Selection of a crystal from crystals of four elements by its net spin moment per atom

The aim is to find which of 14 crystals of four elements has a net spin moment per atom of 0.62 μB within 0.04 μB. Calculations with MS2 in VASP 6.6.1 treat the candidates one after the other.

Earlier calculations provide the density of states near the Fermi level of each candidate, listed in the following table.

<table>
<tr><th>candidate</th><th>DOS within 0.2 eV of the Fermi level (states/eV per atom)</th></tr>
<tr><td>NaNdMgHg (F-43m)</td><td>2.0</td></tr>
<tr><td>MnGaSe2Cl (P2/m)</td><td>0.0</td></tr>
<tr><td>KNdMgHg (F-43m)</td><td>2.2</td></tr>
<tr><td>TaRuPb2O6 (P4/mmm)</td><td>0.2</td></tr>
<tr><td>Fe5Co3NiPt (P4mm)</td><td>0.7</td></tr>
<tr><td>TiHClO (Pmm2)</td><td>0.4</td></tr>
<tr><td>CoRuSiGe (P4mm)</td><td>0.2</td></tr>
<tr><td>CoNiSiGe (P4mm)</td><td>0.3</td></tr>
<tr><td>YbMnReSb2 (P3m1)</td><td>0.5</td></tr>
<tr><td>TaFePb2O6 (P4/mmm)</td><td>0.1</td></tr>
<tr><td>MnGaSe2Br (P2/m)</td><td>0.0</td></tr>
<tr><td>LiNdMgHg (F-43m)</td><td>2.1</td></tr>
<tr><td>RbNdMgHg (F-43m)</td><td>2.2</td></tr>
<tr><td>MnGaSe2I (P2/m)</td><td>0.1</td></tr>
</table>

Among crystals of four elements, earlier results indicate that the density of states near the Fermi level and the net spin moment per atom mostly rise together, with a higher density of states near the Fermi level pointing to a larger net spin moment per atom. This guides the search.

1. The search begins with TaRuPb2O6, which yields 0.10 μB.
2. This is too low, so we turn to a crystal with a higher density of states near the Fermi level: Fe5Co3NiPt, with a density of states near the Fermi level of 0.7 states/eV per atom, gives 2.11 μB.
3. A linear estimate from the last two results places the target near a density of states near the Fermi level of 0.3 states/eV per atom. The nearest remaining candidate, CoNiSiGe with 0.3 states/eV per atom, yields 0.20 μB.
4. From a straight line through the two most recent results, the target corresponds to a density of states near the Fermi level of about 0.4 states/eV per atom. The closest remaining crystal is TiHClO (0.4 states/eV per atom), with a result of 0.10 μB.
5. Contrary to the rule of thumb, TiHClO takes the value further from the target. The density of states near the Fermi level evidently does not decide the outcome alone, and the search goes on. A higher density of states near the Fermi level should raise the result, so we calculate YbMnReSb2, with 0.5 states/eV per atom, and find 0.60 μB.

The calculation for YbMnReSb2 gives 0.60 μB and thus meets the target.